Here the target is a volume per atom of 15.200 Å³ for AlB2AsP2 (P3m1), within 0.020 Å³, and the quantity we vary is the strain along [0001] under uniaxial stress. Calculations are done with TPSS in VASP. Keep in mind that calculations are available only at -1.2, 0, +1.2 and +2.4 %, so the answer has to be one of these settings.

At +2.4 %, the first calculation yields 15.564 Å³. So far the result is too high. Recall that stretching a crystal usually gives it more volume. Following that, we try +1.2 % next and obtain 15.434 Å³. Drawing a straight line through the last two results, we expect the target at about −1.0 %. The nearest setting we can use is −1.2 %, and it gives 15.189 Å³. That is within the tolerance, which ends the search after three runs.